The question is which biaxial strain in the (0001) plane gives Ga3InSe3S (P3m1) a density of 4.83 g/cm³, to within 0.01 g/cm³. I answered it with PBE+D3(BJ) calculations in the unnamed code. Runs are only available at -2, -1, 0, +1 and +2 %.

A first run at 0 % gives 4.96 g/cm³. The value is too high, and since stretching a crystal usually lowers its density, the next run uses +1 %. It gives 4.89 g/cm³.

A straight line through the last two runs reaches the target at about +1.9 %. The nearest available setting is +2 %, which gives 4.83 g/cm³. Close enough to 4.83 g/cm³, so that ends the search after three runs.